## Finding the pressure that gives Li2TaSbO6 (R3) the wanted lattice parameter c

The question is simple to state: what pressure gives Li2TaSbO6 (R3) a lattice parameter c of 13.69 Å, to within 0.01 Å? Calculations with PBE in Quantum ESPRESSO 7.5 provide the answer. The settings at which I am able to carry out runs are 0, 3, 6, 9 and 12 GPa.

At 3 GPa the calculation gives 13.75 Å.

My result is too high at this point. Since pressure usually shortens the lattice parameters, the next setting should be 9 GPa. It gives 13.62 Å.

Fitting a straight line through the two latest runs, I estimate 5.8 GPa. At 6 GPa, the closest setting available, the value is 13.69 Å.

That meets the tolerance, and the search is complete.